# Search over pressure for a set band gap in AlP (zinc blende)

For AlP (zinc blende), the question is which pressure gives a band gap of 1.33 eV, to within 0.01 eV. It is answered with PBEsol calculations in Quantum ESPRESSO 7.5. The choice of setting is confined to 0, 1.5, 3 and 6 GPa.

The first run, at 0 GPa, gives 1.45 eV. The first run used a setting at one end of the available range, and its value was too high. Only settings on one side therefore remain, and the next is 3 GPa, which gives 1.39 eV. By a linear estimate the target lies at about 6.0 GPa. The nearest setting is 6 GPa, and it returns 1.32 eV. The result is close enough to the target, and no further runs are needed.

All runs described above are listed below in the order in which they were carried out.

```
pressure (GPa)	band gap (eV)
0	1.45
3	1.39
6	1.32
```